The question was which of 9 crystals of two elements had a mean nearest-neighbour distance of 1.96 Å, within 0.04 Å. It was answered by r2SCAN+D3(BJ) calculations in VASP 6.6.1, one candidate after another.

The following table lists the mean atomic mass of each candidate, which was known before any calculation.

| candidate | mean atomic mass (u) |
|---|---|
| Ag3Au (Cu3Au type) | 130 |
| BeI2 (Ibam) | 88 |
| BN (wurtzite) | 12 |
| In2S3 (Cmc2_1) | 65 |
| PbI2 (P6_3mc) | 154 |
| GeC (wurtzite) | 42 |
| BeS (P-3m1) | 21 |
| MgF2 (rutile) | 21 |
| SiTe2 (C2/c) | 94 |

Candidates were chosen using a trend seen in earlier results for crystals of two elements, where a higher mean atomic mass mostly came with a larger mean nearest-neighbour distance.

The first calculation, for SiTe2, gave a mean nearest-neighbour distance of 2.52 Å. The value exceeded the target, so the search moved to a lower mean atomic mass, taking GeC (42 u). It gave 1.98 Å. This was the crystal that had been looked for, and the search ended after two runs.